Calculations with r2SCAN+rVV10 in the unnamed code determine the volume per atom of 11 crystals of space group I4mm, one at a time, until one comes to 16.74 Å³, within 0.60 Å³. Known values of the mean atomic mass for all candidates are given below.

| candidate | mean atomic mass (u) |
|---|---|
| YScInN3 | 48 |
| BaSrCa2Sb2O | 81 |
| ZnSn3O4 | 61 |
| SrPb3O4 | 97 |
| BaTi2PbO6 | 54 |
| SrNiGe3 | 73 |
| Ge3SnO4 | 50 |
| CdGePb2O4 | 83 |
| BaAl2Pb3Bi2O12 | 71 |
| ZrTiPb2O6 | 65 |
| Sr2Ca2BiSbO | 86 |

For crystals of space group I4mm, earlier results link the mean atomic mass to the volume per atom: where the mean atomic mass is higher, the volume per atom is mostly larger. The choice of candidates follows this.

The search starts with Ge3SnO4, which gives 14.58 Å³. The result falls short of the target. ZnSn3O4, whose mean atomic mass is higher at 61 u, follows and gives 16.63 Å³. The search ends with this crystal, which meets the target of 16.74 Å³ after two runs.